**Adjustment of thickness of a film with (010) faces to set the electron affinity of MgZn2O3 (Imm2)**

Target: electron affinity of MgZn2O3 (Imm2) equal to 4.45 eV ± 0.03 eV, varying the thickness of a film with (010) faces. Method: PBEsol, run in GPAW. Calculations are available only at the following settings: 4.8, 9.7, 14.5 and 19.4 Å.

A first calculation at 19.4 Å returns 4.72 eV.

An extreme setting was used first and gave a value above the target. The search is thus confined to the settings on the opposite side, of which 9.7 Å is taken next. It yields 4.46 eV. The result lies within the tolerance, so the search ends here.